The question is at which share of In replaced by Ga the band gap of In3Se2S (single layer) reaches 2.07 eV, within 0.03 eV. Calculations with LDA in SIESTA are used to answer it. The accessible settings are limited to 0, 33.3, 50, 83.3 and 100 %, and the answer is therefore confined to these values.

The initial run at 0 % returned 1.83 eV. Because the first run was made at the extreme setting and its result was too low, the search can proceed in one direction only. The run at 50 % followed and gave 1.92 eV. The result moved towards the target without reaching it. A run further on, at 100 %, gave 2.34 eV. A straight line through the last two runs reaches the target at about 68 %. The nearest available setting, 83.3 %, gave 2.07 eV. This result falls within the accepted tolerance around the target of 2.07 eV. No further setting was tested.